Biaxial strain in the (0001) plane and the density of TaNb2N3 (P-6m2): locating a target value

We want the density of TaNb2N3 (P-6m2) to be 10.306 g/cm³, within 0.050 g/cm³. The question is which biaxial strain in the (0001) plane gives this. Calculations with r2SCAN in VASP answer it. The runs can be done at -3, -1.5, 0, +1.5 and +3 %. No other settings are possible.

First, a run at 0 %. This gives 10.429 g/cm³.

We have a value that is too high. It is known that stretching a crystal usually lowers its density. This points to +1.5 % as the next setting. That run gives 10.173 g/cm³. No setting meets the tolerance. The target 10.306 g/cm³ falls between the results for 0 % and +1.5 %, which are neighbouring settings. The closer of the two is 0 %. It gives 10.429 g/cm³. A linear estimate puts the target at about +0.7 %.